# Selecting by effective electron mass among crystals of four elements

In this section I look among 13 crystals of four elements for one whose effective electron mass is 0.365 mₑ, to within 0.060 mₑ. Each candidate was calculated in turn with LDA, using FLEUR. The geometries come from an earlier relaxation with PBEsol. The table below gives the band gap for each candidate, as obtained in earlier calculations.

| candidate | structure | band gap (eV) |
|---|---|---|
| Sr2ZrSnO6 | P4/m | 3.2 |
| Sc2AlGaN4 | R3m | 0.6 |
| ZnCdSeS | R3m | 0.9 |
| Sc2AlInN4 | Pmmm | 0.8 |
| La2HfPbO6 | R-3 | 2.3 |
| BaSrTi2O6 | P4/mmm | 1.8 |
| Li3Al2GaO6 | C2/m | 5.2 |
| La2ZrZnO6 | R-3 | 3.7 |
| Cs2Pb2BrCl5 | Cmmm | 1.8 |
| Ba2TiPbO6 | Fm-3m | 1.6 |
| TaSbN2O | Fmmm | 0.3 |
| YGaInN3 | P3m1 | 1.2 |
| BeCdSeS | R3m | 1.7 |

Among crystals of four elements, a larger band gap has mostly gone together with a larger effective electron mass in earlier results, and I let this guide my choice.

1. A first calculation, for BaSrTi2O6, gives 0.546 mₑ.
2. This is too high, so I turned to a crystal with a smaller band gap: YGaInN3, whose band gap is 1.2 eV. It gives 0.152 mₑ.
3. From the last two results, a linear estimate gives a band gap of about 1.5 eV for the target. The candidate left with the closest band gap is Ba2TiPbO6 (1.6 eV), and it gives 0.368 mₑ.

I stop here, since this crystal meets the target of 0.365 mₑ.